We determine the biaxial strain in the (10-10) plane at which Ru (hcp) has a volume per atom of 13.2 Å³. The tolerance is 0.1 Å³. Calculations use PBE as implemented in VASP. Calculations are available only at -3, -1.5, 0, +1.5 and +3 %.

The first run, at 0 %, gives 13.8 Å³. The current result is too high. It is known that stretching a crystal usually gives it more volume. This points to -1.5 %, which yields 13.5 Å³. A straight line through the last two runs reaches the target near -3.0 %. The nearest available setting is -3 %. It gives 13.2 Å³. The target, 13.2 Å³, is thus met within the tolerance. In total the search took three runs.